Tuning the band gap of K4Li2AsP (Amm2) by biaxial strain in the (001) plane

For K4Li2AsP (Amm2), the biaxial strain in the (001) plane giving a band gap of 1.257 eV, within 0.010 eV, is located through r2SCAN calculations in VASP 6.6.1. Crystal structures were relaxed beforehand with PBE. The answer must come from runs at -3, -1.5, 0, +1.5 and +3 %, since these are the only settings that can be computed.

A first calculation at 0 % yields 1.211 eV. The first value was too low. A run at -1.5 %, made to find the direction, gives 1.262 eV. With this result inside the tolerance, the search ends. It took two runs.